This search looks for the share of Si replaced by Ge giving Ca3SiO (Imma) a mean nearest-neighbour distance of 2.488 Å, with a tolerance of 0.001 Å. Each run is a SevenNet-0+D3(BJ) calculation in SevenNet. For reference, the available settings are 0, 25, 50, 75 and 100 %, and no others.

A first calculation at 75 % comes out at 2.512 Å. Too high so far. A second run at 100 % is needed to see which way to move. Result: 2.520 Å. The last step went the wrong way, so the next run is at 50 %, on the other side. It gives 2.508 Å. The last step went the right way but not far enough, so the next run is at 0 %, further on. It gives 2.487 Å. That is near enough to 2.488 Å. Search finished after four runs. For the record, interpolation gives about 2.4 % as the setting for exactly 2.488 Å.